The pressure at which the density of SrSnBr4 (P4/nmm) equals 5.20 g/cm³, to within 0.03 g/cm³, is found by calculations in SIESTA 5.4.2 with optB88-vdW. The calculations are restricted to the settings 0, 1, 2, 3 and 4 GPa.

A first calculation at 4 GPa returns 5.35 g/cm³.

The current result is too high. It is known that pressure raises the density. The search therefore moves to 3 GPa, which yields 5.22 g/cm³.

This meets the target: at 3 GPa, the value is 5.22 g/cm³. The search took two runs.